Which of 9 crystals of the CsCl type has a Fermi velocity of 3.62 ×10⁵ m/s, to within 0.40 ×10⁵ m/s? We calculate the Fermi velocity for one candidate at a time, using PBE+D3(BJ) in GPAW.

Here is the volume per atom of each candidate, as found in earlier calculations.

```
candidate  volume per atom (Å³)
LuAu                       21.3
LuHg                       23.5
LuAg                       21.7
LaMg                       29.6
AlSn                       21.7
CdAg                       18.3
BiI                        31.5
LuMg                       24.6
ZnAg                       15.2
```

Among crystals of the CsCl type, a larger volume per atom has mostly gone with a lower Fermi velocity in earlier results, and this helps us decide what to try next.

1. First, LuHg: the calculation gives 5.40 ×10⁵ m/s.
2. We are above the target, so we go to LaMg, whose volume per atom is larger at 29.6 Å³. This gives 3.78 ×10⁵ m/s.

This is within the tolerance, so this crystal is the one we were looking for.